At which biaxial strain in the (001) plane does TaWN2 (Imm2) have a volume per atom of 10.71 Å³, within 0.01 Å³? Calculations with PBE in VASP provide the answer. The calculations can only be run at the following settings: 0, +0.5, +1 and +1.5 %.

The search begins at 0 %, where the value is 10.64 Å³. As stretching a crystal usually gives it more volume, and the present value is too low, the search moves towards +1 %. With this setting we obtain 10.79 Å³. A straight line through the last two runs reaches the target at about +0.47 %. The nearest setting available is +0.5 %, which gives 10.72 Å³. With this value inside the tolerance, the search is complete after three runs.